# Finding the strain along [001] under uniaxial stress that gives TeSe3 (P4/mmm) a chosen density

To find the strain along [001] under uniaxial stress for which the density of TeSe3 (P4/mmm) is 6.400 g/cm³ (within 0.004 g/cm³), I ran a series of LDA calculations in GPAW. Only -0.8, 0, +0.8 and +1.6 % can be used as settings.

A first run at 0 % results in 6.426 g/cm³. At this point the result was too high. It is known that stretching a crystal usually lowers its density, so the next run used +1.6 % and gave 6.377 g/cm³. A linear estimate from the last two points gives about +0.85 %, so I chose the nearest available setting, +0.8 %. This yields 6.400 g/cm³. This is within the tolerance of the target, so I stopped the search here.